This section searches 11 films that contain bismuth for one with a work function of 3.858 eV to within 0.040 eV, calculating the work function of each candidate in turn with PBE in VASP. Values of the mean nearest-neighbour distance from earlier calculations are given for each candidate in the table below.

```
candidate,crystal structure,film,mean nearest-neighbour distance (Å)
GaBi(110),zinc blende,6.8 Å,2.79
PdBi(11-20),NiAs type,6.5 Å,2.80
LaSn2Bi(111),–,"9 Å, Sn at the surface",3.21
Y2Pt2BiSb(11-20),R3m,9.4 Å,2.79
LaY2Bi3(001),–,"10 Å, Y at the surface",3.20
MgNiBi(110),half-Heusler,4.4 Å,2.54
AlGaBiSb(11-20),R3m,6.7 Å,2.72
LaIn2Bi(111),–,"9 Å, In at the surface",3.31
Mn3Bi2P(10-10),–,"11 Å, P at the surface",2.71
ZrInCuBi(100),P4/nmm,6.3 Å,2.87
Bi4Te3(11-20),R-3m,11.1 Å,3.03
```

For films that contain bismuth, earlier results indicate that the work function is mostly smaller when the mean nearest-neighbour distance is larger. This is used to select candidates.

The search begins with Mn3Bi2P(10-10), for which the calculated work function is 4.585 eV. The value is above the target. The next candidate, LaY2Bi3(001), has a larger mean nearest-neighbour distance (3.20 Å) and gives 3.943 eV. A straight line through the previous two results gives a mean nearest-neighbour distance of about 3.26 Å for the target. Next is LaSn2Bi(111) (3.21 Å), the nearest remaining, with 3.595 eV. Search ended without a match. From the results obtained and the search rule, the wanted crystal should have a mean nearest-neighbour distance between 3.20 Å and 3.21 Å. No untried candidate falls in this interval. Closest result: LaY2Bi3(001), with 3.943 eV.